To find the shear strain between [001] and [110] that gives AlP (zinc blende) a minimum direct gap of 3.000 eV (within 0.006 eV), we ran a series of PBEsol calculations in FLEUR. Only the settings 0, +0.75, +1.5 and +2.25 % can be used here, so any value in between has to be judged from these runs.

The first run, at +1.5 %, gives 3.044 eV. That is too high, and a single run does not tell us which way to move. A second run at +0.75 % gives 3.086 eV. The last two runs suggest, by a straight line, a setting of about +2.29 %. At +2.25 %, the closest available, the result is 2.997 eV. That result is close enough to the target, and the search ends.

For reference, every run is collected in the following table in the order it was carried out.

```
strain (%)  minimum direct gap (eV)
1.5                           3.044
0.75                          3.086
2.25                          2.997
```